There are 15 point defects in crystals that contain nitrogen to choose from. We look for one with a defect formation energy of 7.895 eV, within 0.400 eV. The defect formation energy is calculated with r2SCAN in VASP 6.6.1, one candidate at a time. The maximum shift of a host atom of each candidate was calculated earlier. The next table gives these values.

| candidate | crystal structure | defect | max. shift of a host atom (Å) |
|---|---|---|---|
| Ti8N5 | P-4m2 | N vacancy (site 3 of 4), cell of 25 atoms | 0.10 |
| HfTi2N3 | P-3m1 | Ti-on-Hf antisite, cell of 24 atoms | 0.05 |
| Hf2NbCN2 | P3m1 | C vacancy, cell of 23 atoms | 0.07 |
| SiGe4SnN8 | C2/m | Si-on-Ge antisite (6-fold site), cell of 28 atoms | 0.07 |
| AlIn2N3 | P3m1 | Al vacancy (site 1 of 2), cell of 35 atoms | 0.63 |
| TiTaCN | P4/mmm | Ti vacancy, cell of 31 atoms | 0.08 |
| LiSi2N3 | Cmc2_1 | Si vacancy, cell of 35 atoms | 0.27 |
| YIn3N4 | Pm-3m | In-on-Y antisite, cell of 32 atoms | 0.04 |
| Ba3N | P6_3/mcm | N vacancy, cell of 23 atoms | 0.25 |
| B6PN5 | R3 | P-on-B antisite (site 1 of 4), cell of 48 atoms | 0.28 |
| Ba3LiN | P6_3/mmc | Li vacancy, cell of 29 atoms | 0.09 |
| Al4Ga2As3N3 | P3m1 | N vacancy (next to 4 Al), cell of 35 atoms | 0.55 |
| Sc4InN5 | R-3m | N vacancy (site 3 of 3), cell of 29 atoms | 0.12 |
| YSc3Al2N6 | P3m1 | Y vacancy, cell of 47 atoms | 0.11 |
| ScInN2 | C2/m | Sc vacancy (site 1 of 2), cell of 23 atoms | 0.16 |

Earlier results for point defects in crystals that contain nitrogen show a trend. Those with a larger maximum shift of a host atom mostly have a higher defect formation energy. We use this to choose the next candidate.

The first candidate is the C vacancy in Hf2NbCN2. Its defect formation energy comes out as 1.905 eV. The result is below the target. The next candidate should have a larger maximum shift of a host atom. We take the P-on-B antisite in B6PN5, whose maximum shift of a host atom is 0.28 Å. It gives 7.047 eV. The last result is too low. We therefore try the N vacancy in Al4Ga2As3N3, whose maximum shift of a host atom of 0.55 Å is larger. This gives 3.692 eV. The result for the N vacancy in Al4Ga2As3N3 moved away from the target. This goes against the rule of thumb. So the maximum shift of a host atom is not all that counts. We continue the search. We are below the target. Next is the Al vacancy in AlIn2N3, with a larger maximum shift of a host atom of 0.63 Å. Its result is 7.796 eV. The tolerance is met. We have found the crystal we were looking for.